We look for a crystal among 8 crystals of space group Amm2 with a maximum zone-centre phonon frequency without LO shift of 591.0 cm⁻¹, to within 20.0 cm⁻¹. Each candidate is calculated separately, using SevenNet-0 in SevenNet. Earlier calculations have already provided the volume per atom of these candidates. They are listed here.

| candidate | volume per atom (Å³) |
|---|---|
| Zr2VRu3Si3 | 15.342 |
| TiWSi4 | 14.123 |
| Na2CuAuO4 | 14.936 |
| MgZnSn4O10 | 13.590 |
| Sr2NbBiO6 | 24.344 |
| Ga3InAs4 | 25.227 |
| Li2NbVO6 | 13.800 |
| FeAuSe2 | 22.535 |

For crystals of space group Amm2, earlier results suggest that the maximum zone-centre phonon frequency without LO shift is mostly lower when the volume per atom is larger. The choice of candidates follows this trend.

1. The first candidate is Zr2VRu3Si3, and its maximum zone-centre phonon frequency without LO shift comes out as 415.2 cm⁻¹.
2. The target lies above this result, so the search continues with Li2NbVO6, which has a smaller volume per atom of 13.800 Å³. It yields 895.4 cm⁻¹.
3. From a straight line through the last two points, the target should lie near a volume per atom of 14.777 Å³. Among the remaining candidates, Na2CuAuO4 (14.936 Å³) is closest, and it yields 586.2 cm⁻¹.

This crystal therefore meets the target of 591.0 cm⁻¹, and the search is complete after three runs.